For Na2CrInO4 (C2/m), the volume per atom depends on the biaxial strain in the (001) plane. This search finds the biaxial strain in the (001) plane that gives a volume per atom of 11.673 Å³, within 0.030 Å³. The calculations are done with MACE-MPA-0 in MACE 0.3.16. The available settings are limited to -1.5, -0.75, 0, +0.75 and +1.5 %.

Run one uses 0 %. It yields 11.926 Å³. The value so far is too high. Since stretching a crystal usually gives it more volume, the next setting is taken from the side this points to. That setting is -0.75 %. It gives 11.791 Å³. A linear estimate from the last two runs puts the target near -1.41 %. The closest setting that can be used is -1.5 %. It gives 11.658 Å³. This value lies within the tolerance. The search is complete after three runs.

The table below lists all runs described above, in the order in which they were made.

| strain (%) | volume per atom (Å³) |
|---|---|
| 0 | 11.926 |
| -0.75 | 11.791 |
| -1.5 | 11.658 |